One of 13 crystals that contain zirconium is wanted with a formation energy of -1.2432 eV/atom, within 0.1000 eV/atom. Candidates are calculated one at a time with HSE06, using VASP. What is known beforehand is the mean atomic mass of each crystal, listed in the table below.

| candidate | structure | mean atomic mass (u) |
|---|---|---|
| ZrGe2SnO6 | P4/mmm | 45.1 |
| ZrO2 | rutile | 41.1 |
| ZrPb2O4 | I4/mmm | 81.4 |
| Ba2ZrTiO6 | Fm-3m | 51.0 |
| SrZrAl2O6 | R32 | 32.9 |
| ZrIrAs | half-Heusler | 119.5 |
| ZrSnPb2O6 | P4/mmm | 72.0 |
| ZrSiGeSnO8 | I-4m2 | 36.6 |
| Zr3SnO8 | I-42m | 43.4 |
| ZrS | wurtzite | 61.6 |
| Zr2HfTiO8 | Cmm2 | 44.7 |
| Zr2SiGeO8 | I-4m2 | 34.3 |
| ZrO2 | Pbcn | 41.1 |

For crystals that contain zirconium, previous calculations show that those with a higher mean atomic mass usually also have a higher formation energy, and the search makes use of this trend. The search starts with Zr3SnO8, which gives -3.1165 eV/atom. The value lies below the target. A higher mean atomic mass is needed, and ZrPb2O4, with 81.4 u, gives -2.0306 eV/atom. Since the value is below the target, the search moves to a crystal with a higher mean atomic mass, namely ZrIrAs (119.5 u), which gives -1.1859 eV/atom. This result is close enough to the target of -1.2432 eV/atom, which makes this crystal the one sought.